Screening of crystals of space group C2 for a chosen band gap

Which of 12 crystals of space group C2 has a band gap of 3.224 eV, within 0.200 eV? To answer this, the band gap was calculated for one candidate at a time with PBE in Quantum ESPRESSO. Listed below is the formation energy for each candidate, as known from earlier calculations.

```
candidate   formation energy (eV/atom)
Au4BrN3Cl2                       0.812
HfSiGe2O8                       −2.293
Zr2HfCN2                        −1.535
LaLuTa2O8                       −3.231
Ge3SeS5                         −0.326
Ge2Se3S                         −0.270
AlGaN2O8                        −0.753
Al7As4P3                        −0.549
HfSiSn2O8                       −2.139
Sr5Zr3Si8                       −0.393
LaScSi2O7                       −3.152
Al8Cu2PtRu                      −0.376
```

In earlier results for crystals of space group C2, a higher formation energy usually came with a smaller band gap. Candidates were selected with this in mind.

For Au4BrN3Cl2, the first candidate, the result is 0.167 eV. Below target. Next is Zr2HfCN2, chosen for its lower formation energy (−1.535 eV/atom), with the result 0.000 eV. This step, to Zr2HfCN2, took the result away from the target despite the rule of thumb, and the formation energy is therefore not all that matters. Since the value is below the target, the next choice is LaLuTa2O8, whose formation energy is lower at −3.231 eV/atom. The result is 4.048 eV. Next, LaScSi2O7 is chosen, since its formation energy of −3.152 eV/atom lies nearest to −2.886 eV/atom, where a straight line through the last two results meets the target. It gives 4.604 eV. The result for LaScSi2O7 moved away from the target, contrary to the rule of thumb, so the formation energy is evidently not all that counts. As the value is above the target, HfSiSn2O8 is chosen next for its higher formation energy of −2.139 eV/atom, and it gives 3.303 eV. Hence this crystal is the one being looked for, and no further candidates need to be examined.